We look for a volume per atom of 27.9 Å³, within 0.7 Å³, among 9 crystals of space group R3m. Each candidate gets its own PBE calculation in CP2K 2026.2.

Already known for all candidates is the mean atomic mass, listed here:

```
candidate,mean atomic mass (u)
Al5As2P3,38
AlB3As2P2,34
Si3Ge4Sn3,73
Al2BiSb,96
CdSnSeS,86
Ga2Cd3O6,52
SiGe2Pb,95
SiGePb2,129
VGaC2,36
```

Earlier results for crystals of space group R3m show that a higher mean atomic mass mostly goes with a larger volume per atom. This guides the choice among these candidates.

Al2BiSb is calculated first and gives 31.7 Å³. The result is above the target, so we pick a crystal with a lower mean atomic mass. This is Si3Ge4Sn3, with 73 u. It yields 26.6 Å³. By a linear estimate, the target corresponds to a mean atomic mass of about 79 u. Among those left, CdSnSeS (86 u) is closest. The calculation gives 24.5 Å³. Contrary to the rule of thumb, CdSnSeS moved the result away from the target. The mean atomic mass does not account for everything. More candidates follow. Since the result is too low, the next choice is SiGe2Pb, with a higher mean atomic mass of 95 u. The calculation gives 27.5 Å³. Its result meets the target of 27.9 Å³. This crystal is the answer.